### Selecting one of the crystals of space group Amm2 by its density

The search covers 12 crystals of space group Amm2. The goal is a density within 0.300 g/cm³ of 10.935 g/cm³, computed with PET-OMAD-S in UPET for one candidate after another.

The table lists the known mean atomic mass of every candidate.

```
candidate     mean atomic mass (u)
AlIn3AsP3                    67.41
B4Sb3As                      60.43
Ti4NbW2MoSi8                 60.79
KHf2BiO6                     70.11
ZrTiSi4                      41.91
TaMoSi2Ge2                   79.72
YTaPb2O6                     78.03
Al4AsN3                      28.11
TiNb5AlRu7                   89.06
Pd5IrSi2Ge                   94.79
Ta3B2C                       96.08
VMoSi3Ge                     50.63
```

Among crystals of space group Amm2, a higher mean atomic mass has mostly gone with a higher density in earlier results, and the search uses this. We begin with VMoSi3Ge. Its density comes out as 6.313 g/cm³. The result lies below the target. A crystal with a higher mean atomic mass comes next, TaMoSi2Ge2 (79.72 u), and gives 9.063 g/cm³. The last result is below the target, so Ta3B2C follows, whose mean atomic mass of 96.08 u is higher. It yields 13.501 g/cm³. Drawing a straight line through the last two points gives a mean atomic mass of about 86.62 u for the target. TiNb5AlRu7, with 89.06 u, is the nearest remaining candidate and gives 9.867 g/cm³. The last two results, joined by a straight line, point to a mean atomic mass of roughly 91.12 u. Among those left, Pd5IrSi2Ge is closest at 94.79 u, and its result is 11.038 g/cm³. This crystal is the match, and the search concludes.